For 14 crystals that contain germanium, the aim was to find one with a minimum direct gap of 2.84 eV, within 0.10 eV. The minimum direct gap was obtained one candidate at a time, with LDA in Quantum ESPRESSO 7.5. The calculations were done on structures that had previously been relaxed with PBE.

The following table lists the mean atomic mass of each candidate, as already known:

| candidate | structure | mean atomic mass (u) |
|---|---|---|
| Ge3Sn3N8 | R-3m | 49.01 |
| Ga2SiGeO7 | Cm | 32.01 |
| SiGe3O8 | C2 | 31.16 |
| HfGeO4 | P-4m2 | 52.52 |
| GeO2 | P6_222 | 34.88 |
| TiPtGe | half-Heusler | 105.19 |
| ZrGe3O8 | Amm2 | 36.43 |
| Si7Ge | P-43m | 33.65 |
| ZrHfGe2O8 | I-4m2 | 45.25 |
| Si3Ge3N8 | P-6 | 29.59 |
| Si2GePbN4O2 | P1 | 42.40 |
| GeO2 | P4_32_12 | 34.88 |
| GeCO4 | C2 | 24.77 |
| HfPtGe | half-Heusler | 148.73 |

Among crystals that contain germanium, earlier results indicate that the minimum direct gap is mostly smaller where the mean atomic mass is higher. This served as a guide in the search.

1. The first calculation was done for Si7Ge and gave a minimum direct gap of 0.31 eV.
2. To bring the result up, GeCO4 was taken next, as its mean atomic mass of 24.77 u is lower. It gave 3.88 eV.
3. The last two results, joined by a straight line, reach the target at a mean atomic mass of about 27.36 u. The candidate nearest to this, Si3Ge3N8 (29.59 u), gave 2.84 eV.

This agrees with the target of 2.84 eV within the tolerance, and the search was concluded with this crystal. In total, three runs were made.